Screening crystals of space group R32 for a target Young's modulus

Among 11 crystals of space group R32, I am looking for one with a Young's modulus of 264.38 GPa, within 10.00 GPa. I calculate the Young's modulus one candidate at a time with MACE-MPA-0 in MACE 0.3.16. For each candidate, the volume per atom from earlier calculations is listed below.

| candidate | volume per atom (Å³) |
|---|---|
| Ni5Sn | 12.250 |
| LaSc2AlO6 | 12.722 |
| Hf3CN | 14.367 |
| NaSr6LiIr2O12 | 14.317 |
| Ta2WN3 | 10.493 |
| AlFeO3 | 9.690 |
| Ta2CuAgO6 | 11.915 |
| TaW2N3 | 10.153 |
| SrGeS3 | 24.152 |
| Mn6TeSe5 | 20.694 |
| Ba3Al3SiGe2 | 28.102 |

Among crystals of space group R32, earlier results show that a larger volume per atom mostly goes with a lower Young's modulus. I let this guide which candidate to try.

First I calculated Mn6TeSe5, and the Young's modulus is 64.28 GPa. The value is below the target. I therefore chose TaW2N3, with its smaller volume per atom of 10.153 Å³, and got 441.17 GPa. From a linear estimate over the last two runs, the volume per atom should be about 15.098 Å³. The closest remaining candidate is Hf3CN at 14.367 Å³, which gives 269.44 GPa. I therefore ended the search here, since this is the crystal I set out to find.